### Search over share of Si replaced by C for a target density of Si3Ge5 (P-43m)

The share of Si replaced by C is sought at which the density of Si3Ge5 (P-43m) comes to 4.375 g/cm³, to within 0.080 g/cm³. Runs use PET-OMat-S with UPET 0.3.1. The answer is limited to the computed settings, which are 0, 33.3, 66.7 and 100 %.

A first calculation at 33.3 % yields 4.562 g/cm³. Above target, direction unknown: a run at 66.7 % gives 5.048 g/cm³.

The last step went the wrong way, so 0 %, on the other side, is next. It gives 4.147 g/cm³. Settings 0 % and 33.3 % are adjacent and their results enclose the target of 4.375 g/cm³. Neither lies within the tolerance, so the search ends without a match. The nearest result is 4.562 g/cm³, from 33.3 %. Interpolating linearly gives about 18 %.

Below is a list of all runs, in the order in which they were made.

```
share replaced (%)  density (g/cm³)
33.3                          4.562
66.7                          5.048
0                             4.147
```